# A search for a set change in volume per atom across phosphorus-doped crystals

We search 13 phosphorus-doped crystals for a change in volume per atom of −0.753 % within 0.080 %, running SevenNet-0+D3(BJ) in SevenNet on one candidate after another. Earlier calculations supply the distance to the site's neighbours for every candidate. The table collects these values.

| candidate | crystal structure | defect | mean distance to neighbours (Å) |
|---|---|---|---|
| HfSn2S6 | C2/m | P-doped, cell of 27 atoms | 2.5942 |
| Sn2SeS3 | Pmc2_1 | P-doped, cell of 24 atoms | 2.5981 |
| GaS | P6_3/mmc | P-doped, cell of 32 atoms | 2.3511 |
| In4Te2SeS | P3m1 | P-doped, cell of 32 atoms | 2.5488 |
| W4Se5S3 | Cm | P-doped, cell of 24 atoms | 2.4439 |
| Hf2SnSe6 | P-3m1 | P-doped, cell of 36 atoms | 2.5723 |
| Bi6TeSe5 | P3m1 | P-doped, cell of 36 atoms | 2.7558 |
| Li2MnO3 | C2/m | P-doped, cell of 36 atoms | 2.2628 |
| Mo2Se3S | P3m1 | P-doped, cell of 24 atoms | 2.4236 |
| HfS2 | CdI2 type | P-doped, cell of 27 atoms | 2.5567 |
| AlIn5As6 | Cm | P-doped, cell of 36 atoms | 2.4966 |
| Ga3Se2S | P3m1 | P-doped, cell of 36 atoms | 2.3664 |
| As2Te3 | R-3m | P-doped, cell of 35 atoms | 2.6732 |

Within phosphorus-doped crystals, a larger distance to the site's neighbours mostly means a smaller change in volume per atom, as earlier results show. This trend steers the selection.

Starting with P-doped GaS, we obtain 0.237 %. Too high. The next choice is P-doped W4Se5S3, with a larger distance to the site's neighbours of 2.4439 Å, and it returns 0.364 %. The value for P-doped W4Se5S3 goes the wrong way despite its distance to the site's neighbours. The rule of thumb has limits, and the search carries on. To bring the value down, we pick a crystal with a larger distance to the site's neighbours, P-doped Hf2SnSe6 at 2.5723 Å. It gives −1.493 %. The straight line through the two latest results hits the target near a distance to the site's neighbours of 2.5211 Å. P-doped AlIn5As6, at 2.4966 Å, is the nearest remaining choice and returns −0.750 %. That value meets the target, which identifies this crystal and ends the search.